Using WC in GPAW 26.7.0, I look for the pressure at which the density of NaScO2 (R-3m) equals 3.64 g/cm³, within 0.01 g/cm³. Runs are available at 0, 2, 4 and 8 GPa and at no other setting.

My first run, at 0 GPa, gives 3.57 g/cm³.

The current result is too low. I use the fact that pressure raises the density to choose the side, and run 2 GPa. The result is 3.64 g/cm³. That is close enough to 3.64 g/cm³, and the search ends.